Here the biaxial strain in the (111) plane is varied until the density of Cr4InAgSe8 (F-43m) comes to 5.66 g/cm³, allowing 0.01 g/cm³ either way. Each run is a MACE-MPA-0 calculation in MACE 0.3.16. The set of settings is fixed at -2.25, -1.5, -0.75 and 0 %, and runs outside that set are not possible.

Starting at 0 %, the calculation gives 5.54 g/cm³. Here it helps to recall that stretching a crystal usually lowers its density. The value is currently too low, so the next run uses -0.75 % and gives 5.59 g/cm³. From a straight line through the two most recent results, the target should be at about -1.80 %. The run at -1.5 %, as close as possible to that, gives 5.63 g/cm³. Fitting a straight line to the last two runs gives roughly -2.06 %. Taking the nearest available setting, -2.25 %, the result is 5.68 g/cm³. The search ends without a match. Settings -2.25 % and -1.5 % are neighbours, and their results bracket 5.66 g/cm³, yet both fall outside the tolerance. Of the two, -2.25 % comes closest at 5.68 g/cm³. Interpolating linearly between them puts the target at roughly -1.95 %.